The task is to find, among 12 crystals of space group Pm, a crystal whose band gap is 0.4 eV to within 0.1 eV. Each candidate is calculated separately using GPAW 26.7.0 with GLLB-SC. The starting point was a set of structures relaxed earlier with PBE+D3(BJ).

The mean atomic mass of each candidate is already known and is listed below.

| candidate | mean atomic mass (u) |
|---|---|
| Sb7AsS12 | 65.6 |
| ZrHfS6 | 57.8 |
| Sb2Te2Se | 115.5 |
| Sb2As2Te5Se | 111.0 |
| Mo4TeSe6S | 84.8 |
| W3MoTe2Se6 | 114.7 |
| WMoS4 | 68.0 |
| Sb4Se3S3 | 82.0 |
| Bi3SbTe3S3 | 122.8 |
| Mo4TeSeS6 | 65.2 |
| PtSnSeS3 | 81.5 |
| HfSn3Se4S4 | 81.6 |

Earlier results for crystals of space group Pm indicate that the band gap tends to be smaller when the mean atomic mass is higher, so I chose candidates with this in mind. I started with Mo4TeSe6S. Its band gap comes out as 1.0 eV. Above target, so the next candidate is Sb2As2Te5Se, with a higher mean atomic mass of 111.0 u. It gives 0.4 eV. I therefore ended the search here, since this is the crystal I set out to find.